I sought the biaxial strain in the (001) plane at which the band gap of Ba2ZrTiO6 (P4mm) reaches 4.24 eV within 0.02 eV, using B3LYP calculations in Quantum ESPRESSO 7.5. For the geometries, I used structures relaxed beforehand with a different method, PBEsol. Calculations can be carried out only at the following settings: -3, -1.5, 0, +1.5 and +3 %.

My first run used 0 % and gave a value of 4.32 eV. The result is too high, but one point cannot show the direction of change, so I added a run at +3 %. This gave 4.15 eV. A straight line through the last two runs reaches the target at about +1.4 %. The nearest available setting is +1.5 %, which gave 4.24 eV. This lies within the tolerance around the target of 4.24 eV, so I ended the search after three runs.